Calculations with PBEsol in VASP are used to determine the biaxial strain in its plane at which the mean nearest-neighbour distance of BiTeI (single layer) equals 3.1046 Å, within 0.0010 Å. Calculations can be carried out at the following settings only: -1, 0, +1 and +2 %.

At 0 %, the calculation yields 3.0972 Å. It is known that stretching a crystal usually moves its atoms apart. With the current value too low, the setting is therefore moved to +1 %, and 3.1047 Å is obtained. This is within the tolerance, and the search is ended.